Which strain along [100] under uniaxial stress gives ScTaC2 (Pmmn) the mean nearest-neighbour distance we want?

I want the mean nearest-neighbour distance of ScTaC2 (Pmmn) to come to 2.2101 Å, within 0.0008 Å, and I search for the strain along [100] under uniaxial stress that achieves this with r2SCAN calculations in VASP. Keep in mind that the calculations cover just -3, -2, -1 and 0 %. Values in between were not computed.

Starting at 0 %, I obtain 2.2206 Å. With the value too high, I look at what we know: stretching a crystal usually moves its atoms apart. This points me to -1 %, and that run gives 2.2161 Å. A straight line through the last two runs reaches the target at about -2.3 %. The nearest setting available is -2 %, and it gives 2.2117 Å. I keep going the same way, to -3 %, since the last step was right but too short. It yields 2.2077 Å. The search ends without a match. The target of 2.2101 Å lies between the results for -3 % and -2 %, which are neighbours, yet both miss the tolerance. I report -2 % as the closest, with 2.2117 Å. Interpolating linearly between the two gives about -2.4 %.